To find out at which biaxial strain in the (10-10) plane the band gap of Ga3AlN4 (P3m1) equals 3.64 eV to within 0.01 eV, a series of G0W0@PBE calculations was run in VASP. Before these calculations, the structures of the crystals had been relaxed with a different method, PBEsol. Only the settings -0.5, 0, +0.5 and +1 % were available for the runs.

The search begins at +0.5 %, where the result is 3.50 eV. Since the value is too low and a single run cannot tell which direction to move in, a second run at -0.5 % was needed, and it gives 3.66 eV. Since the results at -0.5 % and +0.5 % lie on either side of the target, the next step is 0 %, which lies between them and gives 3.61 eV. Neither -0.5 % nor 0 % meets the tolerance, although the target of 3.64 eV lies between their results and the two settings are neighbours. The closest result is 3.66 eV, from -0.5 %. Drawing a straight line between both results gives about -0.30 % for the target.